Among 10 crystals that contain gallium, we looked for a crystal whose reflectance at 589 nm came to 37.6 %, to within 0.7 %, running r2SCAN in VASP 6.6.1 for one candidate at a time.

From earlier calculations we already had the band gap of each candidate, listed below.

```
candidate,band gap (eV)
GaBSbAs (Pmm2),0.0
AlGaTeS2 (Pmm2),2.6
Al3GaTe2Se2S2 (P1),2.2
GaIn3S6 (P1),1.6
GaN (zinc blende),2.1
AlGa4In3N8 (Pm),1.1
AlGaTeS2 (Imm2),2.4
AgGaS2 (I4/mcm),0.3
AlGa7C6 (Pm),0.7
VMnGaNi (F-43m),0.0
```

Earlier results for crystals that contain gallium showed that those with a larger band gap mostly had a lower reflectance at 589 nm. We used that to guide the choice.

First up was AlGa4In3N8. Its reflectance at 589 nm was 19.3 %.

Since the result was below the target, we moved to a smaller band gap and took GaBSbAs (0.0 eV), which gave 37.5 %.

That result met the target, and we were done after two runs.